Our aim was to tune the shear strain between [001] and [100] until the mean nearest-neighbour distance of FeNi (P4/mmm) came within 0.0010 Å of 2.4301 Å. All runs were done in LAMMPS 22 Jul 2025 with EAM. The calculations could be done at 0, +1.12, +2.25 and +3.38 % only.

We started at +1.12 % and got 2.4202 Å.

This is lower than we want, and we need a second point to see which way to go. At +2.25 % we get 2.4105 Å.

Drawing a straight line through the last two results puts the target near 0.0 %, so we ran the closest available setting, 0 %, and got 2.4298 Å.

This meets the target of 2.4301 Å within the tolerance, which ends the search.

All of the runs described so far are summarised in the table below, in the order in which they were made.

| strain (%) | mean nearest-neighbour distance (Å) |
|---|---|
| 1.12 | 2.4202 |
| 2.25 | 2.4105 |
| 0 | 2.4298 |